Shear strain between [110] and [001] and the mean nearest-neighbour distance of SiC (zinc blende)

Calculations with Tersoff in LAMMPS 22 Jul 2025 show at which shear strain between [110] and [001] the mean nearest-neighbour distance of SiC (zinc blende) comes to 1.8517 Å, within 0.0007 Å. We can compute results at 0, +0.75, +1.5 and +2.25 %, and at no other setting.

The search begins at 0 %, with a result of 1.8531 Å. The search started from an extreme setting. That run gave a value that was too high. All remaining settings therefore lie on one side. The next choice was +1.5 %, which gave 1.8460 Å. The target falls between the values at 0 % and +1.5 %. A run at +0.75 %, in between, gives 1.8495 Å. No setting meets the target of 1.8517 Å. It falls between the results for 0 % and +0.75 %, which are neighbours. Both miss the tolerance. 0 % comes closest, at 1.8531 Å. Linear interpolation places the target near +0.29 %.